Which of 13 crystals of space group I-4 that contain oxygen has a bulk modulus of 85.5 GPa, within 6.0 GPa? The bulk modulus is calculated for one candidate at a time with MACE-MPA-0 in MACE. The table lists the formation energy of each candidate as obtained in earlier calculations.

```json
[
  {"candidate": "BPO4", "formation energy (eV/atom)": -2.4841},
  {"candidate": "HfNbGe2O8", "formation energy (eV/atom)": -2.4816},
  {"candidate": "ZrHfTiGeO8", "formation energy (eV/atom)": -3.0609},
  {"candidate": "AgSnBO4", "formation energy (eV/atom)": -1.5826},
  {"candidate": "YNbGe2O8", "formation energy (eV/atom)": -2.4499},
  {"candidate": "AgGeBO4", "formation energy (eV/atom)": -1.6829},
  {"candidate": "SrCaAu4O8", "formation energy (eV/atom)": -1.2021},
  {"candidate": "AgPbBO4", "formation energy (eV/atom)": -1.3104},
  {"candidate": "Cu4SiGeO8", "formation energy (eV/atom)": -1.2739},
  {"candidate": "TaNbAl2O8", "formation energy (eV/atom)": -2.9462},
  {"candidate": "ScTaSi2O8", "formation energy (eV/atom)": -3.0326},
  {"candidate": "Hf2SiGeO8", "formation energy (eV/atom)": -3.0262},
  {"candidate": "Mg4SiSnO8", "formation energy (eV/atom)": -2.5811}
]
```

Candidates are selected according to a trend among crystals of space group I-4 that contain oxygen: earlier results show that a higher formation energy mostly goes with a lower bulk modulus.

ZrHfTiGeO8 is taken first and gives 197.6 GPa.

The value is too high. AgSnBO4 is calculated next, because its formation energy of -1.5826 eV/atom is higher. The result is 80.8 GPa.

The search ends here, as this crystal fulfils the requirement.